**Search over biaxial strain in the (0001) plane for a target band gap of AlN (wurtzite)**

For AlN (wurtzite), the biaxial strain in the (0001) plane is varied until the band gap comes to 4.13 eV within 0.03 eV. Method: WC, program: FLEUR. Geometries: relaxed earlier with PBE. The available settings are limited to -1.5, -0.75, 0, +0.75 and +1.5 %.

The first run is made at 0 %. Result: 3.98 eV. Too low, but one run does not show which way to go. At +1.5 %, 3.68 eV is obtained.

The last two runs, joined by a straight line, put the target near -0.75 %. At -0.75 %, the nearest available setting, 4.13 eV is obtained. The value is within the tolerance, and the search was stopped here, after three runs.

All runs are collected below in the order performed.

```
strain (%)  band gap (eV)
0                    3.98
1.5                  3.68
-0.75                4.13
```